I used r2SCAN+rVV10 in VASP to find which of 8 crystals of two elements reaches a reflectance at 589 nm of 13.05 %. The tolerance was 2.00 %, and each run covered one candidate. Here is the band gap of each candidate, taken from earlier calculations.

```
candidate  structure  band gap (eV)
NbPt       CsCl type            0.0
Sn2O3            R-3            2.6
TaPt       CsCl type            0.0
HgS        rock salt            0.0
Se2C        P6_3/mmc            0.0
Ge2O3            R-3            3.1
ZrS2       CdI2 type            1.2
Se2C       CdI2 type            0.0
```

Among crystals of two elements, a larger band gap mostly goes with a lower reflectance at 589 nm. That is what earlier results show. It guided my choice here.

The first candidate is ZrS2. Its reflectance at 589 nm comes out as 38.39 %. That is too high. So the next candidate has a larger band gap: Sn2O3, at 2.6 eV. It gives 15.31 %. Too high, so I picked Ge2O3, whose band gap is larger at 3.1 eV. Its result is 13.16 %. So this is the crystal that meets 13.05 %.